## Effective electron mass as a selection criterion within crystals of three elements

The question here is which of 15 crystals of three elements has an effective electron mass of 0.45 mₑ, within 0.03 mₑ. The effective electron mass was calculated with optB88-vdW in CP2K, for one candidate at a time. Before these calculations, the structures were relaxed with a different method, PBEsol. For each candidate, the band gap is already known from earlier calculations, as listed below.

```
candidate	structure	band gap (eV)
Al5InSb6	P31m	0.978
LiAuCl2	P4/mmm	0.403
YIn2N3	P-3m1	0.970
Si4GeC5	P3m1	1.810
GeSiC2	R3m	1.646
Rb4ZrSe4	P-43m	2.620
ZrHfO4	I4_1/a	4.419
B3PN2	I-4m2	1.545
TaNbO5	P2_1/m	2.043
Zr3HfO8	I-42m	4.258
ZrSiC2	P3m1	0.623
LaLuO3	P3m1	4.137
LiInCl2	P4/mmm	1.652
HfSi4C5	P3m1	1.090
Na8Se3S	Pm-3m	2.158
```

In earlier results for crystals of three elements, the band gap and the effective electron mass mostly rise together, so that a larger band gap goes with a larger effective electron mass. We use this to pick candidates.

The first candidate is ZrHfO4, whose effective electron mass comes out as 0.84 mₑ. Too high a value calls for a smaller band gap. The next candidate is Na8Se3S, at 2.158 eV, and it gives 0.25 mₑ. A linear estimate from the last two results places the target near a band gap of 2.924 eV. The closest remaining candidate is Rb4ZrSe4, at 2.620 eV, which gives 0.44 mₑ. This crystal is the one we were looking for, and the search ends here.